I looked for the share of Cu replaced by Pt at which the lattice parameter c of CaCu5 (P6/mmm) comes to 4.28 Å, within 0.02 Å, using PET-OMAD-S in UPET 0.3.1. The available settings for runs are 0, 20, 60, 80 and 100 %, and no others.

The first setting is 0 %. The result is 3.99 Å.

With the first run at the limit of the range giving a value that was too low, every remaining setting lies on one side of it. Next in line was 60 %, which gave 4.28 Å.

The result is within the tolerance. The search is finished after two runs.